Which biaxial strain in the (10-10) plane gives Mg5ZnO6 (P31m) a density of 3.232 g/cm³, within 0.008 g/cm³? Calculations with PET-MAD-S 1.6, carried out in UPET 0.3.1, settle this. No settings other than 0, +1, +2 and +3 % can be run.

A first run at 0 % gives 3.320 g/cm³. So far the value is too high. The relevant fact is that stretching a crystal usually lowers its density. Accordingly, +2 % is tried next. Its result is 3.249 g/cm³.

The direction was correct, but the step was too short. The search continues at +3 %, which yields 3.211 g/cm³. The search ends without a setting inside the tolerance. The target of 3.232 g/cm³ falls between the results for the adjacent settings +2 % and +3 %. The better of these is +2 %, which gives 3.249 g/cm³. Interpolating linearly between them gives roughly +2.4 %.